Candidates from crystals of three elements with a prescribed maximum atomic spin moment

This section describes a search among 10 crystals of three elements for a maximum atomic spin moment of 2.04 μB (tolerance 0.03 μB). Candidates were calculated sequentially with rSCAN in GPAW. The atomic positions and cell parameters used were those obtained from a previous PBE relaxation.

Earlier calculations provide the density of states near the Fermi level for every candidate. These values are collected in the following table.

| candidate | structure | DOS within 0.2 eV of the Fermi level (states/eV per atom) |
|---|---|---|
| Cr2AsP | P-6m2 | 0.5 |
| LaCo2As2 | I4/mmm | 0.6 |
| Mn3FeSi4 | R3 | 0.4 |
| TiCr2Ge6 | C222 | 0.4 |
| Hf2CrN3 | P-3m1 | 0.3 |
| Co3Ni2Cu | P-3m1 | 0.9 |
| FeCoB2 | Amm2 | 0.6 |
| CoNiCu2 | P3m1 | 0.7 |
| Co3Ni2Ag | P-3m1 | 1.0 |
| MnCoB2 | Amm2 | 0.5 |

For crystals of three elements, earlier calculations indicate that the maximum atomic spin moment is mostly smaller where the density of states near the Fermi level is higher. This relation informed the order in which candidates were examined.

1. We began with Co3Ni2Cu, obtaining a maximum atomic spin moment of 1.98 μB.
2. As the result falls short of the target, we turned to CoNiCu2, whose density of states near the Fermi level is lower (0.7 states/eV per atom). The calculated value is 1.98 μB.
3. Since the result is too low, a candidate with a lower density of states near the Fermi level was selected, namely LaCo2As2 (0.6 states/eV per atom), which gives 1.02 μB.
4. The result for LaCo2As2 moved away from the target, contrary to the rule of thumb, so the density of states near the Fermi level is evidently not the only factor. Being below the target, this result points to a lower density of states near the Fermi level. Hf2CrN3, with 0.3 states/eV per atom, was therefore calculated next and gives 2.28 μB.
5. Being above the target, this result points to a higher density of states near the Fermi level. Mn3FeSi4, with 0.4 states/eV per atom, was therefore calculated next and gives 2.05 μB.

Its value matches the target of 2.04 μB within the tolerance, so this is the crystal being looked for.